# Crystals of three elements with a prescribed band gap

Which of the 12 crystals of three elements has a band gap of 0.523 eV, within 0.100 eV, is found by calculating candidates in turn with G0W0@PBE in VASP 6.6.1. The structures used here are those relaxed with r2SCAN+rVV10. Known in advance for every candidate: the mean atomic mass.

| candidate | structure | mean atomic mass (u) |
|---|---|---|
| AlB2N3 | Fmm2 | 15.10 |
| InBN2 | P-62m | 38.41 |
| GeSnO2 | P4mm | 55.83 |
| WTeSe | P6_3mc | 130.14 |
| Ge2SeS | Pmn2_1 | 64.07 |
| GaBN2 | P-62m | 27.14 |
| SiSnC2 | P-6m2 | 42.70 |
| WSeS | Pm | 98.29 |
| Ge2OF2 | C2/m | 39.85 |
| Pb2SeS | P4/nmm | 131.36 |
| Sn4Se3S | Pm | 92.98 |
| Ge4TeSe3 | Pm | 81.88 |

Within crystals of three elements, earlier results show that candidates with a higher mean atomic mass mostly have a smaller band gap. The next candidate is chosen accordingly. The search begins with GeSnO2, which gives 0.951 eV. Too high, so a higher mean atomic mass is chosen: Ge2SeS, at 64.07 u. Result: 1.326 eV. The rule of thumb fails for Ge2SeS, whose result moved away from the target. So the mean atomic mass is not sufficient as a guide, and the search proceeds. Since the value exceeds the target, we move to a higher mean atomic mass and take Ge4TeSe3, whose mean atomic mass is 81.88 u. The result is 0.876 eV. From the last two results, a straight line places the target near a mean atomic mass of 95.85 u. Nearest among those left: WSeS (98.29 u). Result: 1.343 eV. For WSeS, the value moved away from the target. This shows that the mean atomic mass is not the only factor. We continue. Since the value exceeds the target, we move to a higher mean atomic mass and take WTeSe, whose mean atomic mass is 130.14 u. The result is 1.096 eV. The value is above the target. The next candidate, Pb2SeS, has a higher mean atomic mass of 131.36 u and yields 0.566 eV. The tolerance is met, and the search ends with this crystal.